## Maximum zone-centre phonon frequency without LO shift of crystals that contain germanium: search for a target value

The maximum zone-centre phonon frequency without LO shift was to come to 465.94 cm⁻¹, within 10.00 cm⁻¹, for one of 11 crystals that contain germanium. The candidates were calculated singly with rev-vdW-DF2 in VASP.

For each candidate the volume per atom was known from earlier calculations, as listed in the following table.

| candidate | volume per atom (Å³) |
|---|---|
| Ge4TeSe3 (Pm) | 24.727 |
| GeSnO2 (P4mm) | 16.013 |
| La2GeCl2 (R-3m) | 30.352 |
| Re3Ge (Pm-3n) | 14.887 |
| Ge2SeS (Pmn2_1) | 22.180 |
| Ge2SeS (P4/mmm) | 21.198 |
| HgGeSe (P3m1) | 25.695 |
| Ge7Pb (Amm2) | 26.227 |
| AlGePS (P3m1) | 22.015 |
| Ge3I4Br2 (P-3m1) | 33.746 |
| Y2Ge2O5 (P-3m1) | 14.749 |

Previous results for crystals that contain germanium indicated that the maximum zone-centre phonon frequency without LO shift mostly fell as the volume per atom rose, those with a larger volume per atom having a lower maximum zone-centre phonon frequency without LO shift. The search followed this. The first candidate was Ge3I4Br2, with a maximum zone-centre phonon frequency without LO shift of 188.93 cm⁻¹. The value was below the target. A smaller volume per atom was needed, and Ge2SeS (P4/mmm), at 21.198 Å³, gave 124.21 cm⁻¹. Against the rule of thumb, Ge2SeS (P4/mmm) took the result further from the target. The volume per atom was clearly not the only factor, and the search continued. Being too low, the result pointed to a smaller volume per atom. Y2Ge2O5 (14.749 Å³) was calculated next and gave 469.25 cm⁻¹. This was the crystal that was sought, and the search stopped after three runs.